We look for a density of states near the Fermi level of 0.55 states/eV per atom, within 0.01 states/eV per atom, among 11 crystals of space group Pm-3m that contain oxygen. The candidates are calculated one after the other with HSE06, run in the unnamed code. These results rest on structures relaxed with r2SCAN, which is another method than the one used here.

The table below gives the mean atomic mass of each candidate, which is known in advance.

| candidate | mean atomic mass (u) |
|---|---|
| Ca3MgO | 32.11 |
| Sc3AlO | 35.57 |
| Sc3InO | 53.14 |
| Ca3ZnO | 40.32 |
| Zr4O | 76.18 |
| Hf4O | 145.99 |
| La3ZrO | 104.79 |
| Ba3MgO | 90.46 |
| Sr3MgO | 60.63 |
| Sc3GaO | 44.12 |
| La3SnO | 110.29 |

For crystals of space group Pm-3m that contain oxygen, earlier results suggest a pattern. Where the mean atomic mass is higher, the density of states near the Fermi level is mostly higher as well. We let this guide the search. Our first calculation is for Ca3ZnO. The density of states near the Fermi level is 0.44 states/eV per atom. We are below the target, so the next crystal should have a higher mean atomic mass. Zr4O fits, with 76.18 u, and gives 0.57 states/eV per atom. A straight line through the last two results puts the target at a mean atomic mass of about 70.66 u. Of the crystals left, Sr3MgO comes nearest, with 60.63 u. It gives 0.55 states/eV per atom. We are now within the tolerance, so this is the crystal the search was meant to find.